# Finding the thickness of a film with (110) faces at which Ga2GeTe (I-42d) reaches a target ionisation energy

The ionisation energy of Ga2GeTe (I-42d) is to reach 4.821 eV, within 0.006 eV, by a suitable choice of thickness of a film with (110) faces. Calculations with r2SCAN+rVV10 in the unnamed code find it. A separate method, HSE06, was used to relax the structures first. The available settings are limited to 4.2, 8.4, 12.6 and 16.8 Å.

We begin at 4.2 Å and obtain 5.245 eV. Too high already at the end setting: this leaves only the settings on one side. Trying 12.6 Å next gives 4.819 eV. This matches 4.821 eV within the tolerance, which ends the search.